Goal: find which of 12 films with (100) faces has an ionisation energy of 5.595 eV, within 0.080 eV. We calculate the ionisation energy one candidate at a time with r2SCAN in the unnamed plane-wave code. All geometries had been relaxed with PBE before this step. For a start, here is the band gap of each candidate from earlier calculations.

| candidate | crystal structure | film | band gap (eV) |
|---|---|---|---|
| SiGe2Pb(100) | Pmn2_1 | 8.4 Å | 0.28 |
| CuAsS(100) | Pnma | 17.1 Å | 0.20 |
| Pb6Te2SeS3(100) | C2/m | 6.6 Å | 0.24 |
| Al2O3(100) | Pbcn | 10.6 Å | 4.65 |
| SnO2(100) | P4_2/nmc | 14.4 Å | 0.78 |
| MgCoO2(100) | Pmn2_1 | 9.8 Å | 0.95 |
| PdSeS(100) | Pca2_1 | 5.8 Å | 0.87 |
| MgZn3Cd2O6(100) | C2 | 10.1 Å | 1.35 |
| ZnSnN2(100) | Pca2_1 | 8.9 Å | 0.25 |
| In3Cu5O4(100) | P2 | 4.5 Å | 0.52 |
| Sc2GeTe3Se(100) | Imm2 | 5.8 Å | 1.01 |
| ZnCd4Te5(100) | Imm2 | 9.2 Å | 1.85 |

In earlier results for films with (100) faces, those with a larger band gap mostly showed a higher ionisation energy. So we lean on the band gap when choosing.

Starting with MgCoO2(100): 4.170 eV. That falls short. Trying a larger band gap with ZnCd4Te5(100) (1.85 eV) gives 5.575 eV. ZnCd4Te5(100) meets the target with 5.575 eV, after two runs.